A target maximum zone-centre phonon frequency without LO shift sought within crystals of the CsCl type

Which of 11 crystals of the CsCl type has a maximum zone-centre phonon frequency without LO shift of 242.29 cm⁻¹, to within 8.00 cm⁻¹? Candidates are calculated one after another with PET-MAD-S 1.6 in UPET. The table below gives the known mean atomic mass for every candidate.

```
candidate  mean atomic mass (u)
CdAu                        155
YZn                          77
YRh                          96
ZnNi                         62
NbW                         138
LiAg                         57
LaZn                        102
MgPd                         65
YAg                          98
AlRu                         64
MgAu                        111
```

Earlier results for crystals of the CsCl type show that those with a higher mean atomic mass mostly have a lower maximum zone-centre phonon frequency without LO shift. This trend guides the choice of the next candidate.

1. YRh is taken as the starting candidate, and its maximum zone-centre phonon frequency without LO shift is found to be 151.05 cm⁻¹.
2. This lies below the target. With its lower mean atomic mass of 57 u, LiAg is calculated next and gives 318.98 cm⁻¹.
3. The straight line defined by the last two results meets the target at a mean atomic mass of approximately 75 u. The next calculation is therefore for YZn, whose mean atomic mass of 77 u is the closest available, and it gives 142.41 cm⁻¹.
4. A linear estimate from the two most recent results places the target near a mean atomic mass of 66 u. The closest remaining candidate is MgPd (65 u), which yields 240.27 cm⁻¹.

The deviation from the target is within the tolerance, which identifies this crystal as the one sought.